Looking through films with (100) faces that contain sulfur for a given ionisation energy

I want to find which of 9 films with (100) faces that contain sulfur has an ionisation energy of 7.1 eV, within 0.1 eV. I calculate the ionisation energy one candidate at a time with HSE06@PBE in GPAW 26.7.0. Before these calculations I relaxed the structures with PBEsol.

The band gap of each candidate is known from earlier calculations:

```
candidate       crystal structure                   film  band gap (eV)
Sn2SeS(100)                Pmn2_1                  8.2 Å           1.54
LiZnPS4(100)                  I-4                 14.3 Å           3.73
Zn2CdSeS2(100)               Imm2                  7.9 Å           2.90
Te8S(100)                      C2                  3.7 Å           1.65
Zn5Te2S3(100)                  C2                 17.8 Å           2.04
AlGaS3(100)                  C2/m                  7.6 Å           1.80
Al2In2S5O(100)                 C2                 18.1 Å           1.83
Zr3S2O4(100)                    –  8 Å, S at the surface           2.52
GePbSeS(100)               Pmn2_1                  8.0 Å           1.38
```

I rely on a trend seen in earlier results for films with (100) faces that contain sulfur: those with a larger band gap mostly have a higher ionisation energy.

1. I start with Zn5Te2S3(100), which gives 6.0 eV.
2. Too low, so I move to a larger band gap and pick Zr3S2O4(100) (2.52 eV). The result is 7.2 eV.

The result is close enough to 7.1 eV, which makes this the crystal I was after.